Search among crystals that contain nickel for a given density of states near the Fermi level

The question is which of 11 crystals that contain nickel reaches a density of states near the Fermi level of 0.47 states/eV per atom to within 0.01 states/eV per atom. Candidates are calculated one after another with PBEsol in SIESTA 5.4.2. Before these calculations, all structures were relaxed with r2SCAN. Already available for all candidates is the mean atomic mass, tabulated below.

```
candidate           mean atomic mass (u)
NiCuPd2Sn4 (C2/m)                  101.2
CoNiB2 (P2_1/m)                     34.8
CoNiSi2 (Pmc2_1)                    43.4
Al6Ni2CuPt (P3m1)                   53.8
Ni3Sn (Cu3Au type)                  73.7
In2Ni3Bi2 (C2/m)                   117.7
LaNi2As2 (I4/mmm)                   81.2
CoNi2PtSi4 (Pm)                     60.5
Ni3PtSi4 (Pm)                       60.4
CoNi2W2Si4 (P3m1)                   72.9
NiSi (Pnma)                         43.4
```

For crystals that contain nickel, previous results show that the density of states near the Fermi level is mostly higher where the mean atomic mass is higher. The next candidate is chosen with this in mind. Candidate 1: Ni3Sn. Result: 0.71 states/eV per atom. Too high. Moving to a lower mean atomic mass, the search takes CoNiB2, whose mean atomic mass is 34.8 u, and obtains 0.47 states/eV per atom. The result matches the target of 0.47 states/eV per atom, so this crystal is the one looked for, found after two runs.